The search looks among 11 crystals that contain aluminium for one with a formation energy of −0.147 eV/atom, within 0.010 eV/atom. Candidates are calculated one by one with PBEsol in VASP 6.6.1.

Below is the mean nearest-neighbour distance of each candidate, taken from earlier calculations.

| candidate | structure | mean nearest-neighbour distance (Å) |
|---|---|---|
| Al4Ag3 | R3m | 2.75 |
| Al6As5P | P3m1 | 2.43 |
| ScAl2Ga3N6 | P31m | 1.93 |
| Al2InSbN4 | Pm | 1.96 |
| CeAlSn | I4_1md | 2.82 |
| Al2Ga3Sb4As | Cm | 2.58 |
| AlGa4InAs3P3 | P1 | 2.40 |
| Al5GaAs3P3 | Cm | 2.39 |
| Al2In2AsN5 | R3m | 1.98 |
| Al2Ni6BiSb | Pmm2 | 2.39 |
| InAlN2 | P-6m2 | 2.05 |

Earlier data on crystals that contain aluminium show that the formation energy is mostly higher where the mean nearest-neighbour distance is larger. This holds for crystals that contain aluminium and directs the search.

InAlN2 comes first and gives a formation energy of −0.411 eV/atom. With the value too low, the next candidate is Al5GaAs3P3, with a larger mean nearest-neighbour distance (2.39 Å). It yields −0.467 eV/atom. Contrary to the rule, Al5GaAs3P3 leads away from the target. The mean nearest-neighbour distance alone does not decide the outcome, and the search continues. Since the value is below the target, Al4Ag3 is chosen for its larger mean nearest-neighbour distance of 2.75 Å. Its result is −0.055 eV/atom. A straight line through the last two points suggests a mean nearest-neighbour distance of about 2.67 Å, so Al2Ga3Sb4As, with 2.58 Å, is next. It gives −0.153 eV/atom. This is the crystal that was looked for, and the search ends.